The aim is a density of 6.568 g/cm³, within 0.100 g/cm³, among 10 crystals of space group R3 that contain oxygen. Each candidate gets its own MACE-MPA-0+D3(BJ) calculation in MACE 0.3.16. Already available for every candidate is the mean atomic mass, listed here.

| candidate | mean atomic mass (u) |
|---|---|
| Sc2AlInO6 | 33 |
| HfCd2GeO6 | 57 |
| ZrPbBi2O6 | 81 |
| GaInO3 | 47 |
| MgZn3Si2Sn2O12 | 35 |
| Al2GaInO6 | 33 |
| ScGa2InO6 | 40 |
| LuAl2GaO6 | 39 |
| AlGa3O6 | 33 |
| ZnCdSi2O6 | 33 |

Among crystals of space group R3 that contain oxygen, a higher mean atomic mass has mostly gone with a higher density in earlier results, so the choice is made with that in mind.

A first calculation on ScGa2InO6 returns 5.976 g/cm³. Below target, so the next pick is GaInO3, whose mean atomic mass, 47 u, is higher. Result: 6.595 g/cm³. This is the crystal we were looking for, so the search stops here.